A search of crystals of space group P1 for a given effective hole mass

Among 9 crystals of space group P1, which has an effective hole mass of 2.02 mₑ, within 0.07 mₑ? We calculate the effective hole mass for one candidate after another with PBEsol in the unnamed plane-wave code.

The table lists the band gap of every candidate, taken from earlier calculations.

| candidate | band gap (eV) |
|---|---|
| TaNbO5 | 2.740 |
| Al3Ga2InAs2P4 | 1.286 |
| Zn3Be2CdTe6 | 1.656 |
| Li2ZnGeTe2Se2 | 1.294 |
| Al4Ga2SbAs3P2 | 1.100 |
| Si8GeSn | 0.444 |
| CsK3Tl4O4 | 1.197 |
| Mg2GeSnAsP3 | 1.252 |
| Al5Ga2InAs2P6 | 1.384 |

The choice is guided by a trend seen in earlier results for crystals of space group P1: a larger band gap mostly comes with a larger effective hole mass.

A first calculation, for CsK3Tl4O4, yields an effective hole mass of 1.87 mₑ. The result falls short of the target. We therefore choose Li2ZnGeTe2Se2, whose band gap is larger (1.294 eV), and obtain 0.34 mₑ. The rule of thumb fails for Li2ZnGeTe2Se2: its result is further from the target. The band gap does not account for everything, so the search goes on. As the result is below the target, TaNbO5 was chosen next for its larger band gap (2.740 eV). This gives 2.03 mₑ. This crystal is the one sought, and the search ends.